I looked for the biaxial strain in its plane that brings the mean nearest-neighbour distance of ZrTiSnSe6 (single layer) to 2.604 Å, within 0.001 Å, using PBEsol in the unnamed plane-wave code. We can only run at -1.2, 0, +1.2 and +2.4 %, which means the closest match among those is the best we can report.

First run: 0 %, giving 2.589 Å. As the value is too low and stretching a crystal usually moves its atoms apart, the search shifts to +2.4 %. That run gave 2.604 Å. That's within the tolerance, so the search is done.